The search covers 16 crystals of space group P2_1/m, with the goal of a Young's modulus of 83.3 GPa within 9.0 GPa. One candidate at a time is calculated with PBEsol, run in the unnamed code.

The table below gives the mean nearest-neighbour distance of each candidate, taken from earlier calculations.

```
candidate   mean nearest-neighbour distance (Å)
NbMo                                     2.7273
HfVS4                                    2.4347
Mg2ZnO3                                  2.1040
Sc2AlN3                                  2.1339
Sn3P2N2                                  2.1844
ZrInAgTe3                                2.8869
ZrHfSe4                                  2.6782
CsAg2ICl2                                2.7659
Mg2CdO3                                  2.1322
Si3P2N2                                  1.8881
InAu3BiSb                                2.8146
Ba2ZnAsN                                 2.3367
CsAg2BrCl2                               2.7226
PdPtSi2                                  2.4236
Ge2SnN4                                  1.8660
HfSnS4                                   2.5615
```

Previous work on crystals of space group P2_1/m indicates that a larger mean nearest-neighbour distance usually accompanies a lower Young's modulus. This relation helps decide which candidate to try next. The search starts with HfVS4. Its calculated Young's modulus is 107.6 GPa. To bring the value down toward the target, we move to a larger mean nearest-neighbour distance with ZrHfSe4, whose mean nearest-neighbour distance is 2.6782 Å. Its result is 86.2 GPa. That value is close enough to the target of 83.3 GPa, so this crystal is the one sought.